Determination of the strain along [100] under uniaxial stress that sets the mean nearest-neighbour distance of Si3GeO8 (P2/m)

To find the strain along [100] under uniaxial stress giving Si3GeO8 (P2/m) a mean nearest-neighbour distance of 1.826 Å (tolerance 0.001 Å), a series of rigid-ion Morse calculations was run in LAMMPS 22 Jul 2025. Calculations are available only at the following settings: -2.4, -1.6, -0.8 and 0 %.

The first run, at −0.8 %, gives 1.817 Å.

So far the value is too low. It is known that stretching a crystal usually moves its atoms apart. The next setting is therefore 0 %, which gives 1.826 Å.

This is within the tolerance, and the search ends.